### Finding the biaxial strain in the (001) plane that gives VO2 (C2/m) a chosen maximum atomic spin moment

We want the maximum atomic spin moment of VO2 (C2/m) to come to 1.178 μB, give or take 0.004 μB, by changing the biaxial strain in the (001) plane. Each run is a calculation with PBE in VASP. Only the following settings are available for runs: -0.8, 0, +0.8 and +1.6 %.

A first calculation at −0.8 % yields 1.201 μB. The result at the extreme setting exceeds the target, which leaves settings on a single side. Of these, +0.8 % is the next to run, and it returns 1.146 μB. The linear estimate from the last two runs is about −0.13 %. The nearest setting we can use is 0 %, and it yields 1.177 μB. Since this is within the tolerance, the search is finished after three runs.